## Finding the pressure that gives HfO2 (P4_2/nmc) a chosen volume per atom

The aim here is to find the pressure that gives HfO2 (P4_2/nmc) a volume per atom of 10.7 Å³, within 0.1 Å³. All runs use r2SCAN, in the unnamed plane-wave code. Runs are available only at 0, 2, 4 and 8 GPa.

The search starts at 0 GPa. This gives 11.1 Å³. So far the value is too high. It is known that pressure lowers the volume per atom. The search therefore moves to 4 GPa, which gives 10.9 Å³. By a linear estimate from the last two runs, the target lies at about 8.0 GPa. The next run is at 8 GPa, the closest setting. It gives 10.7 Å³. The search ends here. At 8 GPa, the value is 10.7 Å³, within the tolerance. It took three runs.